The task: find, among 10 crystals of space group Cm, a crystal whose formation energy is −0.2942 eV/atom within 0.0090 eV/atom. We run revPBE in GPAW, one candidate at a time.

For all candidates the mean atomic mass is known in advance:

```
candidate     mean atomic mass (u)
AlIn2AsP2                       66
Al6Ga2As7P                      54
Al5Ga3As7P                      56
Al8As7P                         48
Al2Ga6As7P                      64
GaIn2AsP2                       73
Ga8As7P                         70
AlGaIn4As2P4                    69
HfCd2SiO6                       53
AlIn3N4                         53
```

Among crystals of space group Cm, a higher mean atomic mass has mostly gone with a higher formation energy in earlier results. That guides which candidate we try.

We start with HfCd2SiO6: −1.8619 eV/atom. Too low, which points to a higher mean atomic mass. GaIn2AsP2, at 73 u, gives −0.2922 eV/atom. So this crystal is the one we were looking for.